This entry tracks a search over strain along [0001] under uniaxial stress for GaAlN2 (R-3m). The target is a band gap of 3.42 eV within 0.01 eV, and each run uses HSE06@PBE in GPAW 26.7.0. Structures were relaxed beforehand with PBEsol. Runs can be done at -0.8, 0, +0.8 and +1.6 % only.

The search starts at 0 %, which gives 3.63 eV. The value lies above the target. Since one run cannot tell which direction helps, a second is made at -0.8 %, with 3.66 eV.

Since the value moved the wrong way, +0.8 %, on the other side, is tried next and gives 3.53 eV. Drawing a straight line through the two latest results puts the target at about +2.15 %, so +1.6 % is used as the nearest available setting. Result: 3.42 eV. Close enough to 3.42 eV. Done after four runs.